Target: a film height of 7.47 Å ± 0.01 Å for Bi2Te3 (single layer). The setting varied is biaxial strain in its plane, and each run is an LDA calculation in SIESTA. The available settings are limited to 0, +0.75, +1.5 and +2.25 %.

The first run, at 0 %, gives 7.52 Å. The first run used a setting at one end of the available range, and its value was too high. Only settings on one side therefore remain, and the next is +0.75 %, which gives 7.46 Å.

The value is accepted, being within the tolerance, and the search ends. Between the runs, an interpolated estimate for exactly 7.47 Å is +0.625 %.